A target volume per atom of 12.86 Å³, with a tolerance of 0.03 Å³, is set for ZrTiPb2O6 (P4/mmm). The required pressure is located by calculations with PBEsol in VASP 6.6.1. Only the settings 0, 2.5, 5 and 7.5 GPa are available for runs.

A value of 13.19 Å³ results from the initial run at 0 GPa. Because pressure lowers the volume per atom, and the value so far is too high, the search was moved to 2.5 GPa. A value of 13.01 Å³ was found. A straight line through the last two runs reaches the target at about 4.6 GPa. The nearest available setting, 5 GPa, gives 12.84 Å³. The tolerance is met, and the search is concluded after three runs.